We sought, among 13 crystals of space group R3, a crystal with a formation energy of -0.65 eV/atom to within 0.09 eV/atom. Candidates were calculated one after another with PBEsol using VASP.

The following table gives the volume per atom of the candidates, taken from earlier calculations.

| candidate | volume per atom (Å³) |
|---|---|
| Ru8Si7Ge | 13.050 |
| Li2ZrMoO6 | 10.662 |
| TaWMoAs3 | 16.290 |
| FeRuSb2O6 | 12.081 |
| ZnSn2PbO6 | 12.624 |
| Ru4SiPb3 | 17.240 |
| HfCd2GeO6 | 11.398 |
| HfNiBi2O6 | 12.963 |
| Zn5CdSe4S2 | 22.198 |
| Ga5InAs4P2 | 22.610 |
| MnFeBiSbO6 | 11.758 |
| YAl2GaO6 | 10.012 |
| ZrZn2GeO6 | 10.605 |

For crystals of space group R3, earlier results indicate that the formation energy is mostly higher where the volume per atom is larger. The search made use of this relation.

The calculation for ZrZn2GeO6, taken first, gives -2.14 eV/atom.

With the value below the target, the search moved to Ru4SiPb3, a crystal with a larger volume per atom (17.240 Å³), which gives 0.31 eV/atom.

As the result exceeds the target, we turned to a crystal with a smaller volume per atom, namely Ru8Si7Ge (13.050 Å³), which yields -0.65 eV/atom.

With the tolerance met, this crystal is identified as the one sought.